Finding the biaxial strain in the (001) plane at which ZrHf4N5 (I4/mmm) reaches a target strain normal to the plane

For ZrHf4N5 (I4/mmm), the aim is to find the biaxial strain in the (001) plane at which the strain normal to the plane comes to -0.35 %, within 0.07 %, using PET-MAD-S 1.6 calculations in UPET 0.3.1. Only the settings -2, -1, +1 and +2 % were available for the runs.

The first run, at +2 %, gives -0.62 %. It is known that a crystal that is stretched in a plane usually gets thinner across it. With the present value too low, the next run therefore uses -1 %, which yields 0.34 %.

A straight line through the last two runs reaches the target at about +1.2 %. The nearest available setting is +1 %, and it gives -0.32 %. This is within the tolerance, so the search ends here.